# The density of crystals of space group R-3m: a screening for a specified value

From a set of 14 crystals of space group R-3m, a crystal with a density of 16.4 g/cm³, within 0.5 g/cm³, is to be found. For this, PBEsol calculations in Quantum ESPRESSO are carried out on one candidate after another.

Values of mean atomic mass, already available for each candidate, are as follows.

\begin{tabular}{lr}
\hline
candidate & mean atomic mass (u) \\
\hline
TiNb3Al4Ru8 & 77.7 \\
Li6ZnCd & 27.4 \\
AuAsO2 & 76.0 \\
B6Bi & 39.1 \\
YHf2B6 & 56.7 \\
TiTa2C2 & 86.8 \\
Ca2SbI & 82.2 \\
LaIr3 & 178.9 \\
SiGe & 50.4 \\
Ir4SiGe & 144.9 \\
Ta2CrC2 & 87.6 \\
NaBrF2 & 35.2 \\
Zr4WC5 & 60.9 \\
KYF4 & 34.0 \\
\hline
\end{tabular}

The choice of the next candidate is guided by earlier results for crystals of space group R-3m, in which a higher mean atomic mass is mostly accompanied by a higher density. The first crystal taken up is YHf2B6, and its density is found to be 9.1 g/cm³. The result lies below the target. Moving to a higher mean atomic mass, the next candidate is Ir4SiGe (144.9 u), which gives 15.9 g/cm³. This lies within the tolerance, and the crystal is accordingly the one being looked for.